## Screening films with (11-20) faces that contain antimony by their electron affinity

Here we search 15 films with (11-20) faces that contain antimony for one with an electron affinity of 3.91 eV, accepting a deviation of 0.02 eV. The calculations, made one candidate at a time, use PBE+D3(BJ) in CP2K 2026.2. The geometry of each crystal was fixed in advance by a relaxation with PBE.

For each candidate, the band gap is known from earlier calculations and is shown below.

```
candidate,crystal structure,film,band gap (eV)
Ga2SbAs(11-20),R3m,4.2 Å,1.20
Al3Ga2SbAs4(11-20),R3m,4.1 Å,1.71
GaInSbAs(11-20),R3m,6.6 Å,0.23
GaAlSb2(11-20),R3m,8.8 Å,0.72
Ga3SbAs2(11-20),P3m1,4.2 Å,1.30
GaIn4Sb5(11-20),R3m,9.3 Å,0.67
AlSb(11-20),wurtzite,4.4 Å,1.54
AuSbTe2(11-20),R3m,4.1 Å,0.15
Al3In2Sb4As(11-20),R3m,4.4 Å,1.39
In2BSb2P(11-20),P3m1,4.2 Å,1.18
Al3B3SbN5(11-20),–,"9 Å, Sb at the surface",1.04
AlInSbN(11-20),R3m,3.9 Å,1.47
GaIn2SbAs2(11-20),P3m1,8.8 Å,0.79
KSbO3(11-20),R-3,11.0 Å,2.19
GaInSb2(11-20),R3m,9.1 Å,0.64
```

It helps to know a trend seen in earlier results for films with (11-20) faces that contain antimony: a larger band gap usually comes with a smaller electron affinity. We rely on this trend when picking candidates.

Our starting candidate is GaInSbAs(11-20), whose electron affinity is found to be 4.48 eV.

The result lies above the target. We therefore turn to Al3Ga2SbAs4(11-20), which has a larger band gap of 1.71 eV, and obtain 3.57 eV.

Assuming a straight line through the two most recent points, the target should correspond to a band gap of about 1.16 eV. We therefore calculate In2BSb2P(11-20), whose band gap of 1.18 eV is closest, and obtain 3.83 eV.

A straight line through the last two results places the target at a band gap of about 1.02 eV. Of the remaining candidates, Al3B3SbN5(11-20) comes nearest, with 1.04 eV, and it gives 3.56 eV.

Against our expectation, Al3B3SbN5(11-20) takes us further from the target. Evidently the band gap does not determine the result on its own. We are below the target, so we look for a smaller band gap. The choice falls on GaIn4Sb5(11-20), with 0.67 eV, which gives 3.90 eV.

Its value matches the target of 3.91 eV within the tolerance, so this crystal is the one we sought.